Selecting from single layers by ionisation energy

Using SCAN in GPAW, we calculate the ionisation energy of 9 single layers one at a time until we find one that reaches 6.091 eV within 0.080 eV. All crystal structures had first been relaxed with PBE, and the calculations were then carried out on those structures.

Each candidate's band gap is already available from earlier calculations, and the table below sets these values out.

| candidate | band gap (eV) |
|---|---|
| InTe | 1.57 |
| PbPS3 | 2.29 |
| InSe | 1.69 |
| WMoSe2S2 | 1.57 |
| GeTe | 0.90 |
| SnPbCl4 | 2.76 |
| Ge4Te3S | 0.92 |
| CdSnI4 | 2.22 |
| Ge2TeS | 1.06 |

For single layers, earlier results suggest that the band gap and the ionisation energy tend to rise together: a larger band gap mostly comes with a higher ionisation energy. This helps us choose among the candidates. Our first choice is Ge4Te3S, for which we obtain 4.452 eV. Since the value is too low, the search turns to a larger band gap, choosing CdSnI4 (2.22 eV). It gives 6.070 eV. Since this is within the tolerance of the target, this crystal is the one we were looking for.